### Finding the biaxial strain in the (010) plane that gives NbWMo2S8 (Imm2) the wanted volume per atom

I want to know at which biaxial strain in the (010) plane the volume per atom of NbWMo2S8 (Imm2) comes to 18.16 Å³, within 0.03 Å³. To find out, I run r2SCAN+D3(BJ) calculations in the unnamed plane-wave code. The settings at which I am able to carry out runs are -0.5, 0, +0.5 and +1 %.

I start with a run at 0 % and obtain 18.22 Å³.

My result is too high at this point. Since stretching a crystal usually gives it more volume, the next setting should be -0.5 %. It gives 18.06 Å³.

I have to stop here without a setting that works. The target, 18.16 Å³, falls between the results for -0.5 % and 0 %, and these are adjacent settings. The nearer result belongs to 0 % (18.22 Å³). Linear interpolation gives about -0.19 % for the target.